# KTi2TaO6 (P4mm): choice of pressure for a target density of states near the Fermi level

Question: which pressure brings the density of states near the Fermi level of KTi2TaO6 (P4mm) to 0.209 states/eV per atom, within 0.001 states/eV per atom? Method: PBE in the unnamed plane-wave code. No setting other than 0, 5, 10 and 15 GPa is open for a run.

The search starts at 0 GPa. The result there is 0.295 states/eV per atom.

The first run sat at the edge of the available settings. It came out too high. Settings on only one side are left to try. The run with 10 GPa gives 0.209 states/eV per atom. This lies close enough to the target of 0.209 states/eV per atom. The search stops after two runs.